Candidates are 13 crystals that contain titanium. Want elastic constant C11 at 208 GPa, within 10 GPa. PET-OMat-S in UPET, one at a time.

Formation energy of the candidates, from earlier calculations:

```
candidate          formation energy (eV/atom)
TiMoN2 (P-3m1)                         −1.009
TiFePdSi2 (I-4m2)                      −0.462
TiCoAg2 (P4mm)                         −0.039
Ti4ZnSiC2 (P-6m2)                      −0.708
ZrTiVC2 (R3m)                          −0.580
TiCuMo (P4/nmm)                        −0.165
Ti3Co3Si2Ge (P-6)                      −0.730
HfTiN2 (P4/mmm)                        −1.775
TiAl3Co4 (Im-3m)                       −0.579
TiPtN2 (R-3m)                          −0.132
Ti4V2CN (P-3m1)                        −0.593
TiOs (CsCl type)                       −0.723
Hf2Ti4CN (P-3m1)                       −0.698
```

Earlier results on crystals that contain titanium: as the formation energy rises, the elastic constant C11 mostly falls. A higher formation energy usually means a lower elastic constant C11. This guides which candidate to try.

Run 1 is Hf2Ti4CN. Its elastic constant C11 comes out at 222 GPa. Too high. Next comes Ti4V2CN, whose formation energy is higher at −0.593 eV/atom. Its result is 255 GPa. Result for Ti4V2CN went the wrong way. Formation energy alone does not decide it. Continuing. Over target, so higher formation energy next. Candidate TiAl3Co4, formation energy −0.579 eV/atom. Result: 217 GPa. So this crystal meets the target of 208 GPa. Search finished after three runs.